Which biaxial strain in the (100) plane brings the density of WSeS (Cm) to 8.885 g/cm³, within 0.020 g/cm³, can be answered with GFN1-xTB calculations in tblite, and that is what was done here. The choice is restricted to -1.6, -0.8, 0, +0.8 and +1.6 %, since those are the only settings at which runs can be made.

A first calculation at 0 % comes out at 9.119 g/cm³. Because stretching a crystal usually lowers its density, a result that is too high points toward +1.6 %. Running that setting gives 8.878 g/cm³. This is close enough to the target of 8.885 g/cm³, and the search ends after two runs. For exactly 8.885 g/cm³, the interpolation between runs points to roughly +1.554 %.